For CaZrO3 (Pnma), the share of O replaced by S was sought at which the lattice parameter b equalled 9.6430 Å to within 0.0030 Å. The runs used SevenNet-l3i5 in SevenNet. Runs were possible only at the following settings: 0, 16.7, 91.7 and 100 %.

Starting at 0 %, the calculated value was 8.1043 Å.

A value that was too low came from the first run, which had used the setting at the end of the range. The search therefore continued with 91.7 % on the only side left, and this run gave 9.6410 Å. This met the tolerance, and no further runs were needed. In total, two runs were made.